We ask at which pressure the density of NaAuBr2 (R-3m) reaches 6.74 g/cm³, within 0.02 g/cm³. WC calculations in SIESTA 5.4.2 answer this. Calculations are available only at 0, 0.5, 1 and 2 GPa.

The search begins at 0 GPa, with a result of 6.39 g/cm³. The current result is too low. It is known that pressure raises the density. The search therefore moves to 0.5 GPa, which gives 6.49 g/cm³. A straight line through the last two points meets the target near 1.75 GPa. We take 2 GPa, the nearest setting, which gives 6.75 g/cm³. It matches the target of 6.74 g/cm³ within the tolerance. No further runs are needed.

Below, the runs appear in the order in which they were carried out.

```
pressure (GPa)	density (g/cm³)
0	6.39
0.5	6.49
2	6.75
```